Which of 10 crystals of space group P3m1 that contain oxygen has a minimum direct gap of 3.709 eV, within 0.090 eV? We answer this one candidate at a time. Each calculation uses LDA in Quantum ESPRESSO 7.5.

The mean nearest-neighbour distance of every candidate is known from earlier calculations. It is shown below.

\begin{tabular}{lr}
\hline
candidate & mean nearest-neighbour distance (Å) \\
\hline
ScInO3 & 2.09 \\
ZrHfTiO6 & 2.09 \\
HfTiGeO6 & 2.02 \\
La5ScO9 & 2.32 \\
La5YO9 & 2.36 \\
LaScO3 & 2.16 \\
MgZn2O3 & 1.95 \\
CaZrO3 & 2.12 \\
LaInO3 & 2.23 \\
La5AlO9 & 2.28 \\
\hline
\end{tabular}

The choice rests on earlier results for crystals of space group P3m1 that contain oxygen. There, a larger mean nearest-neighbour distance mostly comes with a larger minimum direct gap.

The first calculation is for HfTiGeO6. It yields 1.563 eV. The result lies below the target. So we move to a larger mean nearest-neighbour distance. La5ScO9, with 2.32 Å, gives 3.207 eV. The value is too low. We choose La5YO9, whose mean nearest-neighbour distance is larger, at 2.36 Å. It returns 3.718 eV. That is the crystal we wanted. The search took three runs.